### Which of the films with (10-10) faces has the surface energy we want

We're looking among 10 films with (10-10) faces for one with a surface energy of 1.571 J/m², to within 0.100 J/m². We work through them one by one, using PET-OMat-S in UPET.

From earlier calculations we already know the mean nearest-neighbour distance for every candidate. The table lists them.

| candidate | crystal structure | film | mean nearest-neighbour distance (Å) |
|---|---|---|---|
| AlAs(10-10) | wurtzite | 13.9 Å | 2.4517 |
| LiNbS2(10-10) | P6_3/mmc | 14.4 Å | 2.4865 |
| Zr2AlN(10-10) | P6_3/mmc | 8.5 Å | 2.3704 |
| Ta2C(10-10) | CdI2 type | 16.1 Å | 2.1700 |
| RhPb(10-10) | P6/mmm | 8.2 Å | 2.7664 |
| MgCo2(10-10) | P6_3/mmc | 4.1 Å | 2.4355 |
| Nb2C(10-10) | CdI2 type | 13.6 Å | 2.1756 |
| GaSb(10-10) | wurtzite | 14.9 Å | 2.6689 |
| Na2Pt(10-10) | P6_3/mmc | 16.9 Å | 2.8081 |
| CdS(10-10) | wurtzite | 10.9 Å | 2.5109 |

For films with (10-10) faces, a larger mean nearest-neighbour distance has mostly gone with a lower surface energy in earlier results, so that's a useful guide here.

1. Our first calculation is for Ta2C(10-10), and it gives 3.235 J/m².
2. The value being too high, the search turns to CdS(10-10), which has a larger mean nearest-neighbour distance (2.5109 Å). Its calculated value is 0.317 J/m².
3. The linear estimate from the last two results says mean nearest-neighbour distance should be about 2.3644 Å. We take Zr2AlN(10-10), with 2.3704 Å, the closest left, and get 1.889 J/m².
4. A linear estimate from the last two runs points to a mean nearest-neighbour distance of around 2.3988 Å. So next is MgCo2(10-10), at 2.4355 Å, and the result is 1.597 J/m².

That's within the tolerance of the target, so we have found our crystal.